**BaZrO2 (R3m): strain along [0001] under uniaxial stress needed for a given density**

At which strain along [0001] under uniaxial stress does the density of BaZrO2 (R3m) reach 5.422 g/cm³, within 0.005 g/cm³? PET-MAD-S 1.6 calculations in UPET 0.3.1 answer this. Calculations are available only at -3, -2, -1 and 0 %.

The first run, at 0 %, gives 5.393 g/cm³. The value so far is too low. Since stretching a crystal usually lowers its density, the next run uses -2 %, which gives 5.453 g/cm³. By linear estimate from the last two runs, the target lies near -1.0 %. The run at -1 %, the closest setting available, gives 5.421 g/cm³. This satisfies the tolerance. No more settings are tried.

The table below gives every run in the order it was made.

```
strain (%)  density (g/cm³)
0                     5.393
-2                    5.453
-1                    5.421
```